Calculations with PBE in GPAW, one candidate at a time, are used to find which of 10 crystals of space group P2_1/c has an effective hole mass of 3.729 mₑ, allowing 0.050 mₑ. Earlier calculations already provide the band gap of each candidate, listed in the table below.

| candidate | band gap (eV) |
|---|---|
| BaMgTe4 | 1.0 |
| Sn2O3 | 1.2 |
| Rb2SrSnBr6 | 1.7 |
| HfB2O5 | 4.5 |
| SnPSe3 | 1.3 |
| WSe3 | 0.6 |
| HfSnO4 | 2.4 |
| GePSe3 | 1.4 |
| SiPSe3 | 1.3 |
| GeSnN2 | 1.2 |

In earlier calculations on crystals of space group P2_1/c, a larger band gap has mostly been accompanied by a larger effective hole mass, which gives the search a sensible direction.

1. First in line is Rb2SrSnBr6, with a calculated effective hole mass of 0.321 mₑ.
2. The result falls short, which calls for a crystal with a larger band gap. The choice falls on HfB2O5, at 4.5 eV, and the calculation gives 3.709 mₑ.

That is within the tolerance, so this crystal is the one the search was looking for, found after two runs.